Which of 11 crystals that contain antimony has a band gap of 1.30 eV, within 0.05 eV? The band gap is calculated with HSE06 in the unnamed plane-wave code, one candidate at a time. The crystal structures were relaxed beforehand with PBEsol. The following table lists the known mean atomic mass of each candidate:

<table>
<tr><th>candidate</th><th>structure</th><th>mean atomic mass (u)</th></tr>
<tr><td>Sn3Sb4</td><td>P6_3/m</td><td>120</td></tr>
<tr><td>In2BiSb</td><td>R3m</td><td>140</td></tr>
<tr><td>Al2In3SbN4</td><td>Cm</td><td>58</td></tr>
<tr><td>AlGa4SbP4</td><td>Cm</td><td>55</td></tr>
<tr><td>Al6Sb3As2P</td><td>Pm</td><td>59</td></tr>
<tr><td>In3Au12Sb</td><td>Fmm2</td><td>177</td></tr>
<tr><td>Na2Ag2Sb4Se7S</td><td>Cm</td><td>83</td></tr>
<tr><td>Al2In3SbAs4</td><td>Cm</td><td>82</td></tr>
<tr><td>Al2In3SbP4</td><td>Cm</td><td>64</td></tr>
<tr><td>AlSb</td><td>rock salt</td><td>74</td></tr>
<tr><td>GdNiSb</td><td>half-Heusler</td><td>113</td></tr>
</table>

Earlier results for crystals that contain antimony show a pattern. Those with a higher mean atomic mass mostly have a smaller band gap. That helps steer the search.

We start with Sn3Sb4. The calculation gives 0.00 eV. That is too low, so the next candidate should have a lower mean atomic mass. The choice is AlGa4SbP4, whose mean atomic mass is 55 u. It gives 1.31 eV. That result is close enough to the target of 1.30 eV. The search ends with this crystal.